**Searching crystals of the NiAs type for a given lattice parameter a**

Among 11 crystals of the NiAs type I want to find one with a lattice parameter a of 3.1260 Å, within 0.0600 Å. The lattice parameter a is computed with rev-vdW-DF2 in CP2K 2026.2 for one candidate after another.

What I have to start with is the mean atomic mass of each candidate, listed below.

| candidate | mean atomic mass (u) |
|---|---|
| PdPb | 156.81 |
| ZnSe | 72.18 |
| IrPb | 199.71 |
| AlRh | 64.95 |
| PdTe | 117.01 |
| ZrN | 52.62 |
| NbN | 53.46 |
| AuSn | 157.84 |
| WN | 98.92 |
| InSn | 116.76 |
| PtPb | 201.14 |

For crystals of the NiAs type, I know from earlier results that the lattice parameter a mostly rises with the mean atomic mass. Where I need a larger lattice parameter a, I pick a candidate whose mean atomic mass is higher.

To begin, I calculate AuSn and obtain a lattice parameter a of 4.4479 Å. Since the value lies above the target, I choose a crystal with a lower mean atomic mass. This is AlRh (64.95 u), which gives 2.8912 Å. A straight line through the last two results puts the target at a mean atomic mass of about 78.96 u. Of the crystals left, ZnSe comes nearest, at 72.18 u, and it gives 3.8121 Å. After three runs, I have to stop the search here. From the results so far and the rule that guided it, the crystal I want should have a mean atomic mass between 64.95 u and 72.18 u, but none of the candidates I have not yet tried falls in that range. The closest I came was AlRh, with 2.8912 Å.